This entry determines the strain along [110] under uniaxial stress at which the Fermi velocity of FeNi (P4/mmm) reaches 5.30 ×10⁵ m/s, within 0.01 ×10⁵ m/s, using r2SCAN calculations in the unnamed plane-wave code. Of all possible settings, only -3, -2, -1 and 0 % are covered by calculations.

The first run, at 0 %, gives 5.25 ×10⁵ m/s. Too low a value at the very first setting, which lies at one end of the range, leaves settings on one side only. Of these, -1 % is tried next and gives 5.26 ×10⁵ m/s. A further step in the same direction, to -2 %, returns 5.30 ×10⁵ m/s. With that, the result lies within the tolerance, and the search stops after three runs.